The task is to find the biaxial strain in the (001) plane that brings the density of BN (zinc blende) to 3.581 g/cm³, within 0.007 g/cm³. Each run is a calculation with MACE-MPA-0+D3(BJ) in MACE. The allowed settings are -2.4, -1.6, -0.8 and 0 %, and no others.

At 0 %, the calculation gives 3.490 g/cm³. We have a value that is too low. It is known that stretching a crystal usually lowers its density. That points the search toward −0.8 %. With −0.8 % we obtain 3.533 g/cm³.

A linear estimate from the last two runs gives about −1.69 %. The nearest setting we can use is −1.6 %. There the value is 3.578 g/cm³. That is close enough to 3.581 g/cm³. No further run is needed.